Calculations with PBEsol in VASP are used to locate the strain along [111] under uniaxial stress at which Li2Te (antifluorite) has an isotopically pure lattice thermal conductivity at 300 K of 7.68 W/(m K), within 0.10 W/(m K). Calculations are available only at -1.2, 0, +1.2 and +2.4 %.

Beginning at +1.2 %, the calculation returns 8.72 W/(m K). A value above the target after one run leaves the direction open, so the next run is placed at -1.2 %. The result is 9.66 W/(m K). Reversing the direction of the last step, the next run at +2.4 % gives 7.74 W/(m K). With this result inside the tolerance, the search is complete.

The following table summarises every run discussed above, listed in the order of execution.

\begin{tabular}{lr}
\hline
strain (\%) & lattice thermal conductivity at 300 K, single isotopes (W/(m K)) \\
\hline
1.2 & 8.72 \\
-1.2 & 9.66 \\
2.4 & 7.74 \\
\hline
\end{tabular}